## Tuning the minimum direct gap of NaNO3 (R-3c) through the pressure

The task was to set the pressure so that NaNO3 (R-3c) had a minimum direct gap of 5.478 eV, within 0.006 eV. Calculations with HSE06@PBE in GPAW answered it. We did not relax the structures here. That had been done earlier with PBE. The answer had to come from runs at 0, 1.5, 3 and 6 GPa. Those were the only settings allowed.

The first run was at 0 GPa. It gave 5.398 eV. The first run had used the setting at one end of the range. Its result was too low. Only settings on one side were left. The next was 1.5 GPa. It gave 5.449 eV. The linear estimate from the last two runs was about 2.4 GPa. The nearest setting we could use was 3 GPa. There the value was 5.479 eV. The target was 5.478 eV, and this result fell within the tolerance. The search ended.